## Finding a wanted maximum zone-centre phonon frequency without LO shift among crystals of the Cu3Au type

The search covers 10 crystals of the Cu3Au type for a maximum zone-centre phonon frequency without LO shift of 185 cm⁻¹, within 6 cm⁻¹. Each candidate is run separately with PBEsol in VASP. The table gives the known mean atomic mass for every candidate.

| candidate | mean atomic mass (u) |
|---|---|
| ZnFe3 | 58.23 |
| SrSn3 | 110.94 |
| Ni3Cu | 59.91 |
| GaPt3 | 163.74 |
| Ni3Au | 93.26 |
| MgSn3 | 95.11 |
| CdAg3 | 109.00 |
| CaSn3 | 99.05 |
| InSn3 | 117.74 |
| BaSn3 | 123.37 |

Earlier results for crystals of the Cu3Au type show that a higher mean atomic mass mostly goes with a lower maximum zone-centre phonon frequency without LO shift, which guides the choice.

BaSn3 comes first. Its maximum zone-centre phonon frequency without LO shift is 138 cm⁻¹. Since the result falls short of the target, the next candidate is chosen with a lower mean atomic mass. This is CaSn3, with a mean atomic mass of 99.05 u, and its calculation yields 184 cm⁻¹. With this result the search has found its crystal, after two runs.